The question here was which of the 12 crystals of three elements reaches a maximum zone-centre phonon frequency without LO shift of 264 cm⁻¹ to within 20 cm⁻¹. I used PET-OMAD-S in UPET 0.3.1 and calculated the candidates one after the other.

From earlier calculations, I already knew the volume per atom of each candidate. These values are listed here:

| candidate | structure | volume per atom (Å³) |
|---|---|---|
| WMo3N4 | P2/m | 9.8 |
| ZnGa2S4 | I-4 | 20.4 |
| LiCdN | half-Heusler | 12.5 |
| Ga3AlN4 | P3m1 | 11.2 |
| NbCu3Te4 | P-43m | 25.3 |
| TiTa3C4 | P4/mmm | 10.7 |
| TiBeSi | P6_3/mmc | 12.3 |
| ScCdAg2 | Heusler | 18.4 |
| SrClF | P4/nmm | 19.2 |
| Al8Cu3Ir | C222 | 14.8 |
| Sc2GeS4 | I-4m2 | 19.9 |
| In7As2P5 | C2 | 26.2 |

I chose the next candidate based on earlier results for crystals of three elements, where a larger volume per atom usually comes with a lower maximum zone-centre phonon frequency without LO shift. For Sc2GeS4, the first candidate, I got a maximum zone-centre phonon frequency without LO shift of 312 cm⁻¹. Because the result was too high, I looked for a larger volume per atom and chose ZnGa2S4 at 20.4 Å³. I got 359 cm⁻¹. For ZnGa2S4, the value went in the wrong direction, which shows that the volume per atom alone does not decide the result. I kept on with the search. Since the result was above the target, I moved to a larger volume per atom and tried NbCu3Te4 (25.3 Å³), which gave 256 cm⁻¹. So this is the crystal I was searching for, and I stopped at this point.